### Screening crystals that contain ruthenium for a target density of states near the Fermi level

This search covers 14 crystals that contain ruthenium and targets a density of states near the Fermi level of 0.233 states/eV per atom within 0.040 states/eV per atom. The density of states near the Fermi level is calculated for each candidate in turn, with LDA in Quantum ESPRESSO. We start from the mean nearest-neighbour distance of the candidates, as found in earlier calculations.

\begin{tabular}{lrr}
\hline
candidate & structure & mean nearest-neighbour distance (Å) \\
\hline
PtRu2 & P-62m & 2.65 \\
RuMo & P-3m1 & 2.64 \\
LiAl2Ru & Heusler & 2.57 \\
CuRu3 & P-6m2 & 2.58 \\
ZrNiRuSi2 & I-4m2 & 2.41 \\
Ru9Re & P-6m2 & 2.62 \\
Ti2AlRu & P4/mmm & 2.64 \\
AlRuMo2 & Heusler & 2.65 \\
La2TiRuO6 & P4/mmm & 2.08 \\
RuAsO3 & R3m & 1.89 \\
Sr2RuPbO6 & I4/m & 2.09 \\
NiRu & R-3m & 2.53 \\
YRu2P2 & I4/mmm & 2.46 \\
TiRu & CsCl type & 2.62 \\
\hline
\end{tabular}

We are guided by a trend from earlier results for crystals that contain ruthenium: a larger mean nearest-neighbour distance mostly comes with a higher density of states near the Fermi level.

Starting with Ti2AlRu, we obtain a density of states near the Fermi level of 0.941 states/eV per atom.

To bring the value down, the search moves to a smaller mean nearest-neighbour distance and takes Sr2RuPbO6 (2.09 Å), which gives 0.326 states/eV per atom.

Drawing a straight line through the latest two results gives a mean nearest-neighbour distance of about 2.01 Å. We calculate La2TiRuO6 (2.08 Å) and obtain 0.268 states/eV per atom.

With this result the crystal meets the target of 0.233 states/eV per atom, and we stop after three runs.